The aim is the strain along [001] under uniaxial stress at which ZrO2 (P4_2/nmc) has a density of 6.25 g/cm³, within 0.01 g/cm³. Runs with PBEsol in GPAW 26.7.0 are used to find it. Runs are available only at -1, 0, +1 and +2 %.

The first run, at 0 %, gives 6.19 g/cm³. So far the value was too low. The next setting, -1 %, lies on the side indicated by the fact that stretching a crystal usually lowers its density. Its result was 6.24 g/cm³. This meets the target of 6.25 g/cm³ within the tolerance, and the search stops after two runs.